The biaxial strain in the (001) plane that brings the mean nearest-neighbour distance of WP2 (Cmc2_1) to 2.2696 Å ± 0.0020 Å is sought, using PET-OMAD-S in UPET 0.3.1. Runs are possible only at -2, -1, 0, +1 and +2 %.

The search begins at 0 %, with a result of 2.2737 Å.
Stretching a crystal usually moves its atoms apart. As the value is too high, -1 % is the next setting to try. It gives 2.2659 Å.
Look at -1 % and 0 %. No other setting lies between them. The target of 2.2696 Å falls between their results. But both results miss the tolerance. So the search ends with -1 % as the closest, at 2.2659 Å. Drawing a straight line between the two results gives about -0.5 %.